Our aim is a lattice parameter a of 3.5281 Å for AlAgS2 (P3m1), within 0.0040 Å. The setting to vary is the share of Al replaced by Ga, and each run is an HSE06 calculation in the unnamed code. Runs can be done at 0, 33.3, 66.7 and 100 %, but not at any setting in between or beyond.

We start at 0 % and get 3.5191 Å.

The value from the first run, taken at one end of the settings, is too low. Settings on one side are all that is left to try. Next comes 33.3 %, giving 3.5391 Å.

We stop here without a hit. The results for 0 % and 33.3 % bracket 3.5281 Å, and no setting lies between these two. Neither is within the tolerance. The closer one is 0 %, giving 3.5191 Å, and a straight-line estimate puts the target at about 15 %.